This entry records a search among 15 crystals that contain zinc for a formation energy of -2.12 eV/atom, within 0.09 eV/atom. I run SevenNet-0 in SevenNet for one candidate at a time.

Below are the candidates with their known mean atomic mass.

```
candidate           mean atomic mass (u)
MgZnCu2O4 (P3m1)                   35.10
Zn3CdS4 (P3m1)                     54.60
ZnCd3Te3Se (R3m)                  108.05
HfZnO3 (R3c)                       58.37
ZnSnO2 (I-42d)                     54.02
Mg3ZnS4 (Pm-3m)                    33.32
BaZnSbF (P4/nmm)                   85.87
MgZnCd3Te5 (R3m)                  106.49
MgZnIn4S8 (F-43m)                  57.53
Zn2SeS (P6_3mc)                    60.45
ScZn2Al3O8 (R-3m)                  27.48
ZrZnO3 (R3c)                       40.92
Mg6Zn3CdO10 (Pm)                   30.72
MgZnAl3GaO8 (R3m)                  26.31
Sr2Mn2ZnSn3 (I4mm)                 88.33
```

In earlier results for crystals that contain zinc, the mean atomic mass and the formation energy mostly rise together, with a higher mean atomic mass usually meaning a higher formation energy. This guides my choice.

I start with BaZnSbF, which gives -1.82 eV/atom. To bring the value down I go to a lower mean atomic mass: Zn2SeS at 60.45 u gives -0.75 eV/atom. With Zn2SeS the value went the wrong way, contrary to the rule of thumb. The mean atomic mass alone does not decide it, and I go on. To bring the value down I go to a lower mean atomic mass: MgZnAl3GaO8 at 26.31 u gives -2.62 eV/atom. Drawing a straight line through the two most recent results, the target corresponds to a mean atomic mass of roughly 35.44 u. Of the candidates left, MgZnCu2O4 (35.10 u) is nearest, and its result is -1.25 eV/atom. Going by a straight line through the last two results, the target lies near a mean atomic mass of 29.52 u. The closest remaining candidate is Mg6Zn3CdO10, at 30.72 u, which gives -2.12 eV/atom. The result for Mg6Zn3CdO10 is -2.12 eV/atom, which meets the target. In total I made five runs.